Target: a uniaxial stress of −4.19 GPa for FeCoNi (P2/m), within 0.40 GPa. Setting: strain along [001] under uniaxial stress. Method: EAM in LAMMPS. Calculations are available only at -1.6, -0.8, +0.8 and +1.6 %.

A first run at −0.8 % yields −2.11 GPa. The value so far is too high. Since more stretching needs more tensile stress, the next run uses −1.6 %. It gives −4.31 GPa. This is within the tolerance of the target, so the search stops. Interpolated, the setting for exactly −4.19 GPa is about −1.556 %.